Using PBEsol+SOC in VASP 6.6.1, we calculate the net spin moment per atom of 9 crystals of three elements, one at a time, until we find one at 1.38 μB within 0.05 μB. The atomic positions and cell shapes were relaxed in advance, using r2SCAN. From earlier calculations, we already know the density of states near the Fermi level of each candidate. The table below lists these values.

| candidate | structure | DOS within 0.2 eV of the Fermi level (states/eV per atom) |
|---|---|---|
| MnCo5Pt2 | I4/mmm | 1.24 |
| Fe2NiPt5 | I4/mmm | 1.06 |
| VPb2O4 | I4/mmm | 0.31 |
| CoPtH6 | R-3 | 0.16 |
| La2NiO4 | I4/mmm | 0.24 |
| Co2ReGe | Heusler | 1.66 |
| NbCo4Mo | C2/m | 1.40 |
| HfTiCl6 | Fm-3m | 0.59 |
| NiAuO2 | R-3m | 0.56 |

When choosing among crystals of three elements, it helps that a higher density of states near the Fermi level has mostly gone with a larger net spin moment per atom in earlier results for such crystals. We let this guide the search.

1. The first candidate is CoPtH6, and its net spin moment per atom comes out at 0.12 μB.
2. Too low. The next candidate should have a higher density of states near the Fermi level, so we pick MnCo5Pt2, with 1.24 states/eV per atom, and get 1.54 μB.
3. A linear estimate from the last two results suggests a density of states near the Fermi level of roughly 1.12 states/eV per atom. Fe2NiPt5, with 1.06 states/eV per atom, is the nearest candidate left, and its result is 1.10 μB.

Here the search stops. If we follow the rule that guided it and take the results so far into account, the wanted crystal should have a density of states near the Fermi level no lower than 1.06 states/eV per atom and no higher than 1.24 states/eV per atom. No untried candidate lies in that interval. Our closest result was for MnCo5Pt2, which gave 1.54 μB.